This search finds the biaxial strain in the (100) plane that brings the in-plane stress of Ir3WO8 (C2/m) to −1.533 GPa, with a tolerance of 0.400 GPa. All runs were done with PET-MAD-S 1.6 in UPET. Keep in mind that the calculations are available at -1.5, -0.75, +0.75 and +1.5 % and at no other settings.

At +0.75 %, the result is 2.184 GPa. The current value is too high, and more stretching needs more tensile stress. This points to −0.75 % as the next setting. The run gives −1.811 GPa. That result is close enough to the target, and the search ends.